**Finding the pressure at which Cu2ClF (P4/mmm) reaches a target density**

At which pressure does the density of Cu2ClF (P4/mmm) reach 5.867 g/cm³, within 0.030 g/cm³? Calculations with PET-OMAD-S in UPET answer this. Runs can only be done at 0, 2, 4 and 8 GPa. Nothing in between is available.

A first run at 0 GPa gives a value of 5.577 g/cm³. We know that pressure raises the density. With the value so far too low, the next setting to try is 4 GPa. It gives 5.871 g/cm³. The target of 5.867 g/cm³ is met within the tolerance, and the search finishes after two runs.